A crystal with the wanted lattice thermal conductivity at 300 K among crystals of space group P3m1 that contain arsenic

You want to know which of 8 crystals of space group P3m1 that contain arsenic comes to a lattice thermal conductivity at 300 K of 21.93 W/(m K), give or take 1.00 W/(m K). I work through them one at a time with PBEsol in VASP. Earlier calculations give the Debye temperature for each candidate, listed below.

```
candidate    elastic Debye temperature (K)
Al4Sb3As                             293.4
B3SbAsP                              643.1
Al3SbAsP                             367.5
GaB2As3                              479.5
Al3Ga3Sb5As                          272.5
In3SbAsP                             227.2
Al3As2P                              419.7
Ga3SbAsP                             310.9
```

Earlier results for crystals of space group P3m1 that contain arsenic show that those with a higher Debye temperature mostly have a higher lattice thermal conductivity at 300 K, and I use that to guide the choice.

My first calculation is for Al3Ga3Sb5As and gives 19.22 W/(m K).

That is too low, so I take a crystal with a higher Debye temperature next: Al4Sb3As, whose Debye temperature is 293.4 K. It gives 21.94 W/(m K).

It falls within the tolerance, so this crystal is the one, found after two runs.